We sought to identify which of 10 crystals that contain tantalum has a formation energy of -2.66 eV/atom, to within 0.10 eV/atom, by calculating the formation energy of one candidate at a time with r2SCAN in VASP. The table below gives the mean nearest-neighbour distance of every candidate as known from previous calculations.

<table>
<tr><th>candidate</th><th>mean nearest-neighbour distance (Å)</th></tr>
<tr><td>TaRuAs (half-Heusler)</td><td>2.572</td></tr>
<tr><td>TaSbS2 (P-6m2)</td><td>2.544</td></tr>
<tr><td>Ta4Nb2AsPC4 (Cm)</td><td>2.205</td></tr>
<tr><td>Li2TaNbO6 (Pmm2)</td><td>1.884</td></tr>
<tr><td>TaAlNiRu (P4mm)</td><td>2.589</td></tr>
<tr><td>TiTaCo3Ru3 (P4mm)</td><td>2.574</td></tr>
<tr><td>TiTaCo3Ru3 (P-4m2)</td><td>2.617</td></tr>
<tr><td>TiTaVAl5 (P4/mmm)</td><td>2.734</td></tr>
<tr><td>Ta2VN3 (P3)</td><td>2.028</td></tr>
<tr><td>TaNb2WO8 (Cmm2)</td><td>2.002</td></tr>
</table>

For crystals that contain tantalum, previous calculations indicate that those with a larger mean nearest-neighbour distance mostly also have a higher formation energy, and the next candidate was chosen on this basis.

1. The initial candidate was TiTaCo3Ru3 (P4mm), whose formation energy came out at -0.12 eV/atom.
2. To lower the value, a candidate with a smaller mean nearest-neighbour distance was selected. Li2TaNbO6, with 1.884 Å, gave -2.81 eV/atom.
3. A linear estimate based on the two latest results puts the target near a mean nearest-neighbour distance of 1.922 Å. The nearest remaining candidate is TaNb2WO8, with 2.002 Å, which yielded -2.62 eV/atom.

This crystal thus satisfies the target of -2.66 eV/atom and concludes the search.